Let's find, for H2C7S6 (P-1), the pressure at which the band gap is 0.656 eV, allowing 0.020 eV either way. The calculations are done with rVV10 in the unnamed code. Our options for the calculation are 0, 2, 4 and 6 GPa. Any answer has to be one of these.

The first run, at 0 GPa, gives 0.965 eV. Look at where we started: an end of the range, and the value was already too high. Only one direction is left, so we go to 4 GPa, which gives 0.663 eV. That is within the tolerance, so we stop.